Finding the strain along [11-20] under uniaxial stress that gives MgTiO3 (R-3) the wanted volume per atom

At what strain along [11-20] under uniaxial stress does the volume per atom of MgTiO3 (R-3) come to 10.570 Å³, to within 0.006 Å³? I looked for it with rigid-ion Morse, run in LAMMPS. The settings available to me are -3, -2, -1 and 0 %, and nothing in between.

I started at -3 %. That gives 10.443 Å³. Right now the value is too low. Since stretching a crystal usually gives it more volume, I moved to -1 %. The value there is 10.524 Å³. A straight line through the last two runs reaches the target at about +0.1 %. The nearest available setting is 0 %, which gives 10.568 Å³. That result meets the target within the tolerance. No further runs are needed.